The target is a mean nearest-neighbour distance of 2.75 Å for SnS2 (single layer), within 0.01 Å. To find the share of S replaced by Se that gives it, runs with PBEsol in CP2K were made. Runs are restricted to 0, 37.5, 50, 75 and 100 %, and no intermediate settings can be computed.

The search begins at 37.5 %, which gives 2.64 Å. With the value below the target and only one run so far, a second run at 0 % is needed. It yields 2.60 Å. Since the last step moved away from the target, the search turns to 50 % on the other side, which gives 2.66 Å.

Since the last step did not go far enough, 75 % is tried next, giving 2.69 Å. Still short of the target after a step in the right direction, the search moves on to 100 %, which gives 2.75 Å. The target of 2.75 Å is met within the tolerance, and no further runs are needed.

In the table that follows, each run is given in the order in which it was performed.

\begin{tabular}{lr}
\hline
share replaced (\%) & mean nearest-neighbour distance (Å) \\
\hline
37.5 & 2.64 \\
0 & 2.60 \\
50 & 2.66 \\
75 & 2.69 \\
100 & 2.75 \\
\hline
\end{tabular}